The aim here is a lattice parameter c of 6.05 Å for Sc2AlGa3N6 (Cm), to within 0.01 Å, by adjusting the pressure. Each trial is a calculation with PBE in the unnamed code. The calculations can only be carried out at a fixed set of settings, namely 0, 1.5, 3 and 6 GPa.

At 0 GPa, the starting point, the result is 6.35 Å. The value so far is too high. Since pressure usually shortens the lattice parameters, the next setting to try is 3 GPa, on the side this points to. It gives 6.07 Å. Still short of the target, we push on to 6 GPa. The run there yields 6.05 Å. With this, the target of 6.05 Å is met within the tolerance, and no further runs are needed.